We want to find the biaxial strain in the (0001) plane at which Ba3CaNb2O9 (P6_3/mmc) has a density of 5.71 g/cm³, to within 0.01 g/cm³, using PBEsol calculations in Quantum ESPRESSO 7.5. Calculations are available only at the following settings: -2, -1, 0, +1 and +2 %.

We begin at +1 % and obtain 5.58 g/cm³. With the result too low, we can rely on a simple physical fact: stretching a crystal usually lowers its density. The setting that this suggests next is 0 %, and it gives 5.65 g/cm³. The last two runs, joined by a straight line, suggest about -0.9 %. We therefore try -1 %, the nearest available setting, which gives 5.71 g/cm³. That is close enough to the target of 5.71 g/cm³, and the search stops.